Adjusting the share of Te replaced by Se to reach a required lattice parameter a of FeTe2 (Pnnm)

The question is at which share of Te replaced by Se the lattice parameter a of FeTe2 (Pnnm) reaches 5.3264 Å, within 0.0300 Å. This is answered by calculations with PET-OMat-S in UPET 0.3.1. Only a fixed set of settings can be used for the runs, namely 0, 25, 50, 75 and 100 %.

At 25 %, a value of 5.1884 Å is obtained. The value is below the target. Since a single run does not show which way to go, a second one was made at 50 %, giving 5.0461 Å. A straight line through the last two runs reaches the target at about 1 %. The nearest available setting is 0 %, which gives 5.3213 Å. That lies within the tolerance, and no further runs were needed.

For reference, the complete set of runs is given below, in the order in which they were performed.

| share replaced (%) | a (Å) |
|---|---|
| 25 | 5.1884 |
| 50 | 5.0461 |
| 0 | 5.3213 |